The aim is to find the shear strain between [001] and [110] that brings the minimum direct gap of Ti2Pt2SiGe (P-4m2) to 2.27 eV within 0.01 eV. We calculate this with r2SCAN0 in VASP. A relaxation with PBEsol provides the crystal structures used here. We compute this quantity only at 0, +2.25, +4.5 and +6.75 %.

Starting at +4.5 %, we obtain a value of 2.38 eV. The value exceeds the target. Since one run does not reveal the direction, we calculate a second point at +6.75 % and obtain 2.28 eV. With this value inside the tolerance around the target of 2.27 eV, the search concludes.